# Finding a crystal of the right elastic constant C12 among crystals with the Heusler structure that contain copper

The task is to find which of 12 crystals with the Heusler structure that contain copper has an elastic constant C12 of 92.49 GPa, within 4.00 GPa. The elastic constant C12 is calculated for one candidate at a time, with MACE-MPA-0 in MACE.

The following table gives the volume per atom of every candidate, as found in earlier calculations.

```
candidate	volume per atom (Å³)
ZrCdCu2	16.6
Al2CuRh	13.3
ZrCu2Ag	16.1
Li2CuSb	16.0
CuAg2Sn	17.9
CuRu2Sn	15.0
GaCoCu2	12.3
Al2CuIr	13.4
AlCu2W	13.4
ZrAlCu2	15.2
AlCu2Ag	14.1
AlCu2Ru	13.0
```

Among crystals with the Heusler structure that contain copper, a larger volume per atom has mostly gone together with a lower elastic constant C12 in earlier results. This trend, which we apply only within crystals with the Heusler structure that contain copper, guides our choice.

1. For the first candidate, AlCu2Ag, the calculation gives 114.92 GPa.
2. The result is too high, so we pick CuRu2Sn, which has a larger volume per atom of 15.0 Å³. Its calculation gives 148.45 GPa.
3. This goes against the rule of thumb, since CuRu2Sn lands further from the target. Other things than the volume per atom matter too, and the search carries on. Since the result is above the target, we turn to a crystal with a larger volume per atom, namely ZrCdCu2 (16.6 Å³). It gives 94.12 GPa.

The search is thus finished after three runs, since this crystal is the one we set out to find.